Search among films with (100) faces by electron affinity

An electron affinity of 4.751 eV, within 0.100 eV, is the target for a search among 11 films with (100) faces. Each candidate is calculated in turn with PBEsol in Quantum ESPRESSO 7.5.

Values of band gap from earlier calculations are available for all candidates. They are given below.

| candidate | crystal structure | film | band gap (eV) |
|---|---|---|---|
| HfTiO4(100) | I-4m2 | 9.7 Å | 2.33 |
| NaMgF3(100) | Pnma | 5.5 Å | 5.86 |
| AlGa2In2As5(100) | Imm2 | 8.2 Å | 0.88 |
| SiO2(100) | P4_12_12 | 7.6 Å | 5.65 |
| GaInSb2(100) | Pmn2_1 | 4.4 Å | 1.29 |
| RbAuO2(100) | Cmcm | 9.4 Å | 1.09 |
| SrO2(100) | – | 10 Å, O at the surface | 2.49 |
| MgZnO2(100) | Pmn2_1 | 9.8 Å | 2.12 |
| Ag2GeS3(100) | Cmc2_1 | 17.5 Å | 0.87 |
| Mg3Zn2O5(100) | C2/m | 13.0 Å | 0.26 |
| GaAlP2(100) | Pmn2_1 | 5.8 Å | 1.10 |

Earlier results for films with (100) faces show that those with a larger band gap mostly have a smaller electron affinity. For films with (100) faces, this is used to guide the choice.

The first candidate is SiO2(100), with a calculated electron affinity of 2.362 eV. As the last value lies below the target, GaAlP2(100), with a smaller band gap of 1.10 eV, follows. It yields 4.611 eV. A straight-line estimate through the last two results gives a band gap of about 0.82 eV. The nearest remaining candidate, Ag2GeS3(100) at 0.87 eV, yields 4.715 eV. This crystal is therefore the one sought, and the search ends after three runs.